This protocol describes a search through 10 crystals of space group P-31m for a density of 5.11 g/cm³, within 0.20 g/cm³. The candidates are calculated one by one with SIESTA at the vdW-DF-cx level.

Before the search, the mean atomic mass of each candidate is available. The values are these:

```
candidate    mean atomic mass (u)
Zr10AlSnPb6                127.84
VMoCl6                      44.95
VMoBr6                      78.29
PbSb2O6                     60.75
Zr10AlCd6Sn                 96.24
Zr10AlSi6Sn                 68.14
Zr10AlIn6Sn                 97.05
InGeTe3                    114.05
ScVF6                       26.24
ScVCl6                      38.57
```

For crystals of space group P-31m, earlier results indicate that the density is mostly higher when the mean atomic mass is higher. The next candidate is chosen with this in mind.

We start with Zr10AlIn6Sn and obtain a density of 7.41 g/cm³. Since we are above the target, we move to a lower mean atomic mass. PbSb2O6, at 60.75 u, gives 6.63 g/cm³. Too high. The next candidate should have a lower mean atomic mass, so we take ScVCl6, whose mean atomic mass is 38.57 u. Result: 2.58 g/cm³. Joining the two latest results by a straight line, we expect the target near a mean atomic mass of 52.43 u. We take VMoCl6, whose mean atomic mass of 44.95 u is nearest, and obtain 3.16 g/cm³. After four runs, the search comes to an end without finding the crystal. With a target of 5.11 g/cm³, the results and the guiding rule narrow the mean atomic mass to the range from 44.95 u to 60.75 u. None of the candidates not yet computed lies inside it. The result closest to the target was that of PbSb2O6, at 6.63 g/cm³.